The task is to find, among 8 crystals that contain selenium, a crystal whose mean nearest-neighbour distance is 2.4097 Å within 0.0100 Å. Each candidate is calculated in turn with r2SCAN+D3(BJ), using the unnamed code. Known values of the mean atomic mass for the candidates are listed here.

```
candidate	structure	mean atomic mass (u)
WSeS	P6_3mc	98.3
NiSe2	CdI2 type	72.2
Ga4TeSe2S	P3m1	74.6
ZrHf4Se8S2	P3m1	100.1
InSbTeSe2	R3m	104.4
BaSnSeO2	P4/mmm	73.4
Al2Se5	C2/m	64.1
InCuSeS	Cc	72.3
```

For crystals that contain selenium, earlier results link mean atomic mass and mean nearest-neighbour distance: where the mean atomic mass is higher, the mean nearest-neighbour distance is mostly larger. This trend guides the choice.

1. For the first candidate, Ga4TeSe2S, the result is 2.4513 Å.
2. The result is too high. With a lower mean atomic mass of 72.2 u, NiSe2 is next and gives 2.3807 Å.
3. Too low, so we move to a higher mean atomic mass. For BaSnSeO2, with 73.4 u, the result is 2.4087 Å.

Its value matches the target of 2.4097 Å within the tolerance, so this is the crystal we were looking for.